I looked for an elastic constant C33 of 449.7 GPa, within 10.0 GPa, among 11 crystals of space group P-4m2. Each candidate was calculated in turn, using GFN1-xTB in tblite.

From earlier calculations, the candidates have the following mean nearest-neighbour distances.

| candidate | mean nearest-neighbour distance (Å) |
|---|---|
| TiSi3C4 | 1.920 |
| Si5Sn3 | 2.529 |
| B2PN | 1.748 |
| AlGaIn2P4 | 2.447 |
| In2AsP | 2.594 |
| Ga2AsP | 2.459 |
| GaInP2 | 2.462 |
| In6AsP5 | 2.588 |
| SiGeC6 | 1.705 |
| Ga3InAs4 | 2.490 |
| Al2AsP | 2.392 |

I chose by mean nearest-neighbour distance. In earlier results for crystals of space group P-4m2, crystals with a larger mean nearest-neighbour distance mostly have a lower elastic constant C33.

I started with In2AsP, which gave 77.1 GPa.

That is too low, so I picked a crystal with a smaller mean nearest-neighbour distance: TiSi3C4, at 1.920 Å. It gave 259.0 GPa.

That falls short. A crystal with a smaller mean nearest-neighbour distance should help, so I ran SiGeC6, whose mean nearest-neighbour distance is 1.705 Å. It gave 614.2 GPa.

A straight line through the last two results puts the target at a mean nearest-neighbour distance of about 1.805 Å. Of those left, B2PN comes nearest, at 1.748 Å. It gave 456.6 GPa.

That matches 449.7 GPa within the tolerance. This is the one. It took four runs.